**Worked exercise: setting the density of Ba2ZrTiO6 (P4/mmm) through the pressure**

We wanted to find the pressure at which the density of Ba2ZrTiO6 (P4/mmm) came to 6.55 g/cm³, within 0.03 g/cm³, and answered this with CHGNet 0.3.0+D3(BJ) calculations in the chgnet package. The available settings were 0, 4, 8, 12 and 16 GPa, and no calculations were made between or beyond them.

We began at 4 GPa and obtained 6.17 g/cm³.

At this stage the value was too low. It is known that pressure raises the density. The search therefore continued with 12 GPa, and the result was 6.43 g/cm³.

According to a straight line through the two latest points, the target lay near 15.7 GPa. A run at 16 GPa, as close to this as possible, gave 6.54 g/cm³.

At 16 GPa, the value of 6.54 g/cm³ met the target, and three runs had been needed in all.